The aim is to find the pressure that brings the density of SnPb2Se3 (I4/mmm) to 7.46 g/cm³ within 0.03 g/cm³. We calculate this with rSCAN in VASP 6.6.1. We compute this quantity only at 0, 1, 2 and 4 GPa.

The first run, at 2 GPa, gives 7.72 g/cm³. So far the value is too high. The known trend that pressure raises the density points toward 0 GPa, and the run there produces 7.45 g/cm³. With this value inside the tolerance around the target of 7.46 g/cm³, the search concludes. Between the runs, an interpolation gives exactly 7.46 g/cm³ at roughly 0.07 GPa.